Crystals that contain tin screened for a prescribed mean nearest-neighbour distance

From a set of 13 crystals that contain tin, a crystal with a mean nearest-neighbour distance of 2.9439 Å, allowing a deviation of 0.0400 Å, is to be found. Each candidate is calculated individually in VASP at the r2SCAN level. Before the search, the mean atomic mass of each candidate is already available, as shown in the following table.

```
candidate      structure  mean atomic mass (u)
SnSb2Te2Se2         R-3m                110.77
Cu2HgSnSe4           I-4                 95.28
CdSnTe2              R3m                121.58
Si3GeSnC5         C222_1                 33.56
ZnIn2SnSb4          Amm2                112.60
CdAg2SnSe2S2        Ama2                 83.62
SiSn          I2_12_12_1                 73.40
MgSnO3               R3m                 38.20
Si2GeSnN4            I-4                 37.94
Cd2AgSn            F-43m                112.85
Si2SnO6               C2                 30.10
BaSrTiSnO6         F-43m                 48.75
Si2GeSnSe8            P3                 73.27
```

In earlier results for crystals that contain tin, the mean nearest-neighbour distance is mostly larger when the mean atomic mass is higher. The selection of candidates is based on this.

1. As the first candidate, Cd2AgSn is calculated, and its mean nearest-neighbour distance comes out as 3.0700 Å.
2. This result is above the target, so a crystal with a lower mean atomic mass is taken next: SnSb2Te2Se2, whose mean atomic mass is 110.77 u. It gives 2.9703 Å.

The target is thereby met within the tolerance, and this crystal is taken as the one looked for.